The task is to find the pressure that brings the volume per atom of RuO2 (rutile) to 8.44 Å³, within 0.10 Å³. Each run uses PBE in the unnamed code. Only the settings -2, -1, 0, 15, 30, 50, 75 and 100 GPa are available for this search.

The first run, at 30 GPa, gives 9.67 Å³. The value so far is too high. Since pressure lowers the volume per atom, the search moves to 100 GPa, which gives 8.41 Å³. This lies within the tolerance, so the search stops here. An interpolation between the runs puts the exact value of 8.44 Å³ near 98.33 GPa.